## Determination of the biaxial strain in the (100) plane that gave HfPtSe4 (C2/m) the wanted volume per atom

At which biaxial strain in the (100) plane does the volume per atom of HfPtSe4 (C2/m) come to 23.193 Å³, within 0.040 Å³? r2SCAN+D3(BJ) calculations in VASP were used to find out. The calculations could be set up at -2.4, -1.6, -0.8 and 0 % and at no other settings.

At 0 %, the initial run yielded 23.671 Å³. It was known that stretching a crystal usually gives it more volume. As the current value was too high, the search moved to -1.6 %, which gave 23.202 Å³. This satisfied the target value, 23.193 Å³, within the tolerance. The search was stopped after two runs.